Goal: find, among 10 sheets that contain sulfur, a crystal whose electron affinity is within 0.1 eV of 4.5 eV. The electron affinity of each candidate is calculated separately with r2SCAN+D3(BJ) in GPAW. The geometries come from a prior relaxation with PBE+D3(BJ). Earlier calculations already provide the band gap for each candidate. These values are:

| candidate | form | band gap (eV) |
|---|---|---|
| GaS | turned 180°, S over a hollow | 2.405 |
| As2S3 | single layer | 2.429 |
| SnS2 | single layer | 1.902 |
| CaBiS2F | single layer | 0.962 |
| InS | parallel, S over S | 1.937 |
| In2S3 | turned 180°, S over S | 1.267 |
| GeSnS4 | 2 layers | 1.106 |
| Al2SeS | single layer | 2.400 |
| Sb2S3 | 3 layers | 0.515 |
| GeSnSe2S2 | 2 layers | 0.445 |

For sheets that contain sulfur, earlier results indicate that the electron affinity is mostly smaller where the band gap is larger. The choice of candidates follows this trend.

For GaS, the first candidate, the electron affinity comes out at 3.8 eV.

That is too low, so a crystal with a smaller band gap comes next: SnS2, with a band gap of 1.902 eV. It gives 5.2 eV.

A linear estimate from the last two results points to a band gap near 2.153 eV. The closest remaining candidate is InS, at 1.937 eV, with 4.5 eV.

This is the crystal the search was looking for.